Locating a given transverse speed of sound among crystals of four elements

The aim was to find which of 16 crystals of four elements had a transverse speed of sound of 2.27 km/s, within 0.09 km/s. The transverse speed of sound was calculated with PBEsol in VASP for one candidate at a time.

Previously calculated values of the volume per atom for the candidates were as follows.

| candidate | volume per atom (Å³) |
|---|---|
| SrCaRu4P4 (Cmmm) | 16.518 |
| Hf2GeSnO8 (Cmm2) | 11.576 |
| BaTi2SnO6 (P4/mmm) | 12.268 |
| ZrMoCN (P4/mmm) | 11.041 |
| RbKCd2F6 (Fm-3m) | 17.147 |
| Zn3PbSe2S2 (Cmm2) | 23.158 |
| Zn2CdHgS4 (Cm) | 22.056 |
| Cs2YAgCl6 (P4/mmm) | 30.826 |
| CsLiTa2O6 (Fm-3m) | 13.011 |
| RbGe2AsBr2 (P-6m2) | 27.251 |
| BaSrZr2O6 (P4/mmm) | 14.416 |
| TiSiPb2O6 (Fm-3m) | 11.041 |
| Ta3NbRu4Sb4 (P-43m) | 19.131 |
| K4Mg4Sb3P (I4mm) | 29.783 |
| Y2InCu3O6 (C2/m) | 14.668 |
| La2MgSiO6 (R-3) | 10.940 |

Among crystals of four elements, a larger volume per atom had been found mostly to go with a lower transverse speed of sound in earlier results. The search made use of this trend. The first calculation, for ZrMoCN, yielded 4.69 km/s. Being too high, the result led to the choice of K4Mg4Sb3P, a crystal with a larger volume per atom of 29.783 Å³, which yielded 2.29 km/s. With this result the search was complete, as the crystal met the target.